Here we search 13 crystals of three elements for one whose effective hole mass comes to 1.102 mₑ within 0.070 mₑ. Calculations with optB88-vdW in CP2K are run for one candidate at a time. Before these calculations, the structures had been relaxed with another method, PBE.

For each candidate, the band gap is known from previous calculations. These values are collected here.

```json
[
  {"candidate": "Cd4PbSe5 (Imm2)", "band gap (eV)": 1.105},
  {"candidate": "InBN2 (R3m)", "band gap (eV)": 0.817},
  {"candidate": "Sc5InN6 (C2/m)", "band gap (eV)": 0.794},
  {"candidate": "CsAu2I3 (Cmcm)", "band gap (eV)": 1.409},
  {"candidate": "BaClF (P4/nmm)", "band gap (eV)": 5.431},
  {"candidate": "Si4GeC5 (R3m)", "band gap (eV)": 1.607},
  {"candidate": "Cd4SeS3 (P3m1)", "band gap (eV)": 0.628},
  {"candidate": "CsAu2Br3 (Cmcm)", "band gap (eV)": 1.286},
  {"candidate": "Si4SnC5 (R3m)", "band gap (eV)": 0.722},
  {"candidate": "ZrTiO4 (Pmn2_1)", "band gap (eV)": 2.101},
  {"candidate": "Sr3Ti2O7 (I4/mmm)", "band gap (eV)": 1.907},
  {"candidate": "HfSi4C5 (P3m1)", "band gap (eV)": 1.145},
  {"candidate": "Si4SnC5 (P3m1)", "band gap (eV)": 1.199}
]
```

For crystals of three elements, earlier results show that the band gap and the effective hole mass mostly rise together, so that a larger band gap goes with a larger effective hole mass. We used this trend to pick the next candidate.

We start with InBN2. Its effective hole mass is 0.316 mₑ. The result is below the target. Following the rule of thumb, we turn to a larger band gap and try ZrTiO4 (2.101 eV), which gives 2.043 mₑ. The last two results define a straight line, which meets the target at a band gap of about 1.401 eV. Of the remaining candidates, CsAu2I3 with 1.409 eV is nearest to this, and it gives 1.354 mₑ. If the result changes linearly with the band gap through the last two points, the target lies at about 1.156 eV. We therefore take HfSi4C5, whose band gap of 1.145 eV is the closest left, and get 0.727 mₑ. That lies below the target, so we move to CsAu2Br3, which has a larger band gap of 1.286 eV. The calculation gives 1.087 mₑ. That matches the target of 1.102 mₑ, and so this crystal is the one sought. The search took five runs in total.